**Finding the shear strain between [0001] and [1-100] that sets the minimum direct gap of Ga6AsP5 (P3m1)**

The target is a minimum direct gap of 2.41 eV for Ga6AsP5 (P3m1), within 0.01 eV. The setting to vary is the shear strain between [0001] and [1-100]. Each run uses PBE0@PBE in GPAW 26.7.0. The crystal structures were relaxed beforehand with a different method, r2SCAN. We can run the calculation at 0, +2.25, +4.5 and +6.75 % only.

We begin at 0 % and get 2.52 eV.

Run one used an end setting and came out too high. That leaves settings on one side only. Next is +4.5 %, which gives 2.46 eV.

The last two runs give a straight line. It reaches the target at about +8.2 %. We run at +6.75 %, the nearest setting, and get 2.41 eV.

This meets the target 2.41 eV. No further runs are needed.